### Screening of crystals of space group P-3m1 for a target minimum direct gap

Which of 8 crystals of space group P-3m1 has a minimum direct gap of 0.617 eV, within 0.090 eV? The minimum direct gap is calculated with LDA in Quantum ESPRESSO, one candidate at a time. The mean nearest-neighbour distance of each candidate is known from earlier calculations and is listed below.

```
candidate   mean nearest-neighbour distance (Å)
MgBe2As2                                 2.3593
BaCd2As2                                 2.8068
Sr3Ti2PbO9                               2.0943
CaCd2As2                                 2.7293
TaAg3Sb2O9                               2.1074
SrMg2Sb2                                 2.9226
SrCd2As2                                 2.7647
Na3LiS4                                  2.4628
```

For crystals of space group P-3m1, earlier results link a larger mean nearest-neighbour distance to a smaller minimum direct gap in most cases. The choice of the next candidate follows this trend. First comes SrCd2As2. Its minimum direct gap is 0.173 eV. To raise the result, a crystal with a smaller mean nearest-neighbour distance is taken: CaCd2As2 (2.7293 Å). Its result is 0.254 eV. The result is too low. A crystal with a smaller mean nearest-neighbour distance follows, Na3LiS4 at 2.4628 Å, and gives 1.201 eV. No untried candidate has a mean nearest-neighbour distance between 2.4628 Å and 2.7293 Å, the range in which the results and the search rule place the wanted crystal. The search therefore stops without a find. Of the crystals computed, CaCd2As2 came closest, at 0.254 eV.